This search asks which of 12 films that contain aluminium reaches a work function of 4.456 eV, within 0.040 eV. The work function is computed for a single candidate at each step, with PBE in the unnamed plane-wave code.

For each candidate, the mean nearest-neighbour distance is known from earlier calculations and appears below.

```
candidate         crystal structure                     film  mean nearest-neighbour distance (Å)
Y5Mn5Al3Pb2(100)                  –  10 Å, Pb at the surface                                2.652
Al2CoRu(110)                Heusler                    4.2 Å                                2.520
Al6Co(001)                     C2/m                   12.7 Å                                2.596
AlCuAg(100)                       –   8 Å, Ag at the surface                                2.582
Zr2Al(101)                   I4/mcm                   16.9 Å                                2.827
AlAu(100)                         –  13 Å, Al at the surface                                2.607
Lu2Hf5Al3(11-20)                  –   8 Å, Lu at the surface                                2.920
HfNbAlC(10-10)                P-3m1                    8.3 Å                                2.335
Mn2AlB2(100)                   Cmmm                    7.2 Å                                2.010
AlCo(110)                 CsCl type                    8.0 Å                                2.437
AlNi(10-10)                    R-3m                    7.1 Å                                2.384
TiAl2CoPt2(010)                Amm2                    7.8 Å                                2.485
```

In earlier results for films that contain aluminium, mean nearest-neighbour distance and work function mostly move in opposite directions: a larger mean nearest-neighbour distance tends to mean a smaller work function.

The search begins with AlCo(110), which gives 4.854 eV. Since the result is above the target, we pick a crystal with a larger mean nearest-neighbour distance, namely AlAu(100) (2.607 Å). It gives 4.335 eV. From a straight line through the last two points, the target should sit at a mean nearest-neighbour distance of about 2.567 Å. AlCuAg(100), at 2.582 Å, is the closest one left and gives 4.097 eV. The result for AlCuAg(100) moved away from the target, against the rule of thumb, so the mean nearest-neighbour distance is not all that counts. The search goes on. With the result below the target, the next choice is TiAl2CoPt2(010), which has a smaller mean nearest-neighbour distance of 2.485 Å. Its result is 4.424 eV. This crystal is the one we were looking for, and the search stops here.